For 10 crystals of space group Imm2, the band gap is calculated successively with G0W0@PBEsol in VASP until one is found with a value of 0.8 eV, within 0.1 eV. Structural relaxation preceded these calculations and was performed with PBEsol. The candidates and their known values of the mean atomic mass are presented in the following table.

```
candidate   mean atomic mass (u)
Al2InAsP2                     51
ZnCdHgTe3                    127
AlGa2As2P                     58
Al3SbAs2                      59
Al2InP3                       44
GaIn2AsP2                     73
CaHfAl2O6                     37
In2BAsP2                      63
HfTiSi2O8                     34
Al2GaSbAs2                    66
```

For crystals of space group Imm2, the band gap has been found in most cases to decrease as the mean atomic mass increases, which informs the selection of the next candidate.

The first calculation concerns Al2InAsP2 and yields a band gap of 1.8 eV. This result is too high, so a crystal with a higher mean atomic mass is taken next: Al2GaSbAs2, whose mean atomic mass is 66 u. It gives 1.6 eV. Joining the last two results by a straight line indicates a mean atomic mass of roughly 126 u for the target. The nearest remaining candidate is ZnCdHgTe3 (127 u), which gives 0.9 eV. The value lies within the tolerance of the target, and the crystal sought has been identified after three runs.